A target volume per atom of 10.42 Å³, with a tolerance of 0.03 Å³, is set for TiO2 (Pbcn). The required biaxial strain in the (100) plane is located by calculations with rigid-ion Morse in LAMMPS 22 Jul 2025. Runs are possible only at the following settings: -2, -1, 0, +1 and +2 %.

At -2 %, a value of 10.16 Å³ is obtained in the first run. The value obtained so far is too low. Since stretching a crystal usually gives it more volume, 0 % was run next, and 10.41 Å³ was obtained. This lies within the tolerance of the target, and the search is stopped here.